# The mean nearest-neighbour distance of SiSn (Pmma) as a function of biaxial strain in the (010) plane

The question is this. At which biaxial strain in the (010) plane does the mean nearest-neighbour distance of SiSn (Pmma) reach 2.5444 Å, within 0.0008 Å? We answer it with calculations using MACE-MPA-0 in MACE. Not every setting can be computed. The runs are limited to -3, -2, -1 and 0 %.

The search begins at 0 %, and this run gives 2.5591 Å. Here the result is too high. Since stretching a crystal usually moves its atoms apart, we can tell where to look rather than guess. The next run uses −1 %, and it yields 2.5562 Å.

The last step went the right way but not far enough. The next run goes further, to −2 %, and gives 2.5517 Å. A linear estimate from the last two runs puts the target at about −3.6 %. The closest setting we can use is −3 %, and it gives 2.5440 Å. The result lies within the tolerance, so no further runs are needed.

Here are all the runs from this text, set out in order. The first row is the first run made.

| strain (%) | mean nearest-neighbour distance (Å) |
|---|---|
| 0 | 2.5591 |
| −1 | 2.5562 |
| −2 | 2.5517 |
| −3 | 2.5440 |